From a set of 15 crystals of two elements, a crystal with a minimum direct gap of 3.5 eV, allowing a deviation of 0.1 eV, is to be found. Each candidate is calculated individually in the unnamed plane-wave code at the r2SCAN+rVV10 level.

The following table lists the volume per atom of every candidate, as known from earlier calculations.

| candidate | volume per atom (Å³) |
|---|---|
| CS2 (R-3c) | 25.69 |
| MoTe2 (P6_3/mmc) | 25.68 |
| SnS2 (P6_3mc) | 23.10 |
| Cu2O (Cmcm) | 12.77 |
| GaN (rock salt) | 9.33 |
| ZrS2 (P6_3mc) | 23.13 |
| Ta2O5 (Cmmm) | 13.72 |
| BN (P6_3/mmc) | 8.83 |
| Cu2O (Pn-3m) | 12.61 |
| SnO2 (rutile) | 12.00 |
| Te2C (Cmce) | 33.38 |
| Te2C (Pbcn) | 34.11 |
| PbS (rock salt) | 26.22 |
| Te2C (Pa-3) | 35.27 |
| Te2C (R-3c) | 33.80 |

The choice of candidates is guided by earlier results for crystals of two elements, in which a larger volume per atom mostly goes with a smaller minimum direct gap. The calculation of BN is carried out first and gives 5.2 eV. A larger volume per atom is sought in the next candidate because the last result lies above the target. This leads to SnS2, with 23.10 Å³, which gives 1.9 eV. A linear estimate from the last two results places the target near a volume per atom of 16.18 Å³. The closest remaining candidate is Ta2O5, at 13.72 Å³, which yields 3.3 eV. From the last two results, a linear estimate points to a volume per atom of roughly 12.38 Å³. Among those left, Cu2O (Pn-3m) is closest with 12.61 Å³. It returns 0.8 eV. Contrary to expectation, Cu2O (Pn-3m) gives a value further from the target. This indicates that the volume per atom is not all that counts, and further candidates are considered. A smaller volume per atom is sought in the next candidate because the last result lies below the target. This leads to GaN, with 9.33 Å³, which gives 3.5 eV. The target is thereby met within the tolerance, and this crystal is taken as the one looked for.